### Finding the share of Se replaced by Te that sets the density of states near the Fermi level of Ta2Se3S (P3m1)

This search looks for the share of Se replaced by Te at which the density of states near the Fermi level of Ta2Se3S (P3m1) comes to 0.47 states/eV per atom, within 0.01 states/eV per atom. Each run uses PBE+D3(BJ) in VASP. Only the values 0, 33.3, 66.7 and 100 % can be sampled in the calculations.

The first run, at 66.7 %, gives 0.56 states/eV per atom.

Too high so far. To find the direction, a second run is made at 100 %, giving 0.58 states/eV per atom.

The direction was wrong. A run on the other side, at 33.3 %, gives 0.53 states/eV per atom.

The step went the right way. Going further, to 0 %, gives 0.47 states/eV per atom.

This is within the tolerance of the target. The search ends here.